# Finding the shear strain between [1-100] and [11-20] at which BeCd3SeS3 (R3m) reaches a target band gap

The question is at which shear strain between [1-100] and [11-20] the band gap of BeCd3SeS3 (R3m) reaches 1.244 eV, within 0.006 eV. We answer it with LDA calculations in GPAW 26.7.0. Before these calculations, the structures had been relaxed with r2SCAN. The settings we can actually compute are 0, +1.5, +3 and +4.5 %, and no others.

Run one, at 0 %: 1.285 eV. The first run used an end of the available range and gave a value above the target. Only settings on one side remain, so +3 % is run next. It gives 1.226 eV. Drawing a line through the last two points puts the target near +2.1 %. We take +1.5 %, the closest option, and get 1.258 eV. +1.5 % and +3 % are neighbouring settings, and the target of 1.244 eV lies between their results. Neither result is within the tolerance, though. The closer one is +1.5 %, at 1.258 eV. A straight line between the two results reaches 1.244 eV at about +2.2 %.